We sought the biaxial strain in the (001) plane at which the volume per atom of Ti3WSi3Ge (Pm) reaches 15.529 Å³, within 0.040 Å³, using PBE calculations in VASP. Runs are available at -1.2, 0, +1.2 and +2.4 % and at no other settings.

Starting at 0 %, we obtain 15.243 Å³. The current value is too low. As stretching a crystal usually gives it more volume, the appropriate next setting is +1.2 %, and this yields 15.463 Å³. This moves towards the target but does not reach it. Continuing in the same direction to +2.4 % yields 15.652 Å³. Between the neighbouring settings +1.2 % and +2.4 % the result passes through the target of 15.529 Å³, but neither setting itself comes within the tolerance. The best available result is therefore that for +1.2 %, 15.463 Å³. On a linear interpolation, the target corresponds to about +1.6 %.

The following table gives every run mentioned above, in the sequence in which the runs were carried out.

```
strain (%)  volume per atom (Å³)
0                         15.243
1.2                       15.463
2.4                       15.652
```